Matching a required bulk modulus within crystals that contain barium

The search covers 13 crystals that contain barium, and ends when a candidate with a bulk modulus of 145.94 GPa, within 6.00 GPa, is found. Each MACE-MPA-0 calculation is done in MACE.

Earlier calculations give the following formation energy for the candidates:

| candidate | formation energy (eV/atom) |
|---|---|
| Ba2TiSiO6 (Fm-3m) | -2.96 |
| Ba3PN (Pm-3m) | -0.59 |
| BaCaTa2O6 (Fm-3m) | -2.94 |
| BaSrTiNbO6 (Pmmm) | -3.09 |
| Ba2MgAs2 (Cmc2_1) | -1.03 |
| Ba3Zn3AsPTeO14 (P3) | -2.20 |
| BaCaNb2O6 (P4mm) | -2.87 |
| BaZrSeO2 (P4/mmm) | -2.56 |
| BaSr2Ru3O9 (P4/mmm) | -1.88 |
| Ba10Al10InSb (Pmm2) | -0.35 |
| Ba4SrO5 (I4/m) | -2.63 |
| BaSr2Hf3O9 (P4/mmm) | -3.52 |
| Ba3Nb2SnO9 (P-3m1) | -2.71 |

In earlier results for crystals that contain barium, those with a higher formation energy have mostly had a lower bulk modulus. This trend, which holds for crystals that contain barium, is used to guide the choice. Ba4SrO5 is tried first and gives 65.93 GPa. The value is below the target. The next candidate has a lower formation energy: BaSr2Hf3O9, at -3.52 eV/atom, which gives 162.14 GPa. The last two results, joined by a straight line, reach the target at a formation energy of approximately -3.37 eV/atom. The next candidate is therefore BaSrTiNbO6 (-3.09 eV/atom), giving 161.54 GPa. The value is above the target. The next candidate has a higher formation energy: BaCaNb2O6, at -2.87 eV/atom, which gives 146.86 GPa. This crystal is therefore the one that was looked for, and no further candidates need checking.